I ran CHGNet 0.3.0+D3(BJ) in the chgnet package to find the biaxial strain in the (0001) plane at which Sr2NCl (R-3m) reaches an in-plane stress of −0.93 GPa. The tolerance was 0.20 GPa. I can only run it at -2, -1, +1 and +2 %.

Starting at +2 %, I got 1.54 GPa. Right now the value is too high. Since more stretching needs more tensile stress, I moved to +1 %. The value there is 0.83 GPa.

That step went the right way but not far enough. So I went further, to −1 %. It gives −0.81 GPa. This one is within the tolerance. The search is finished.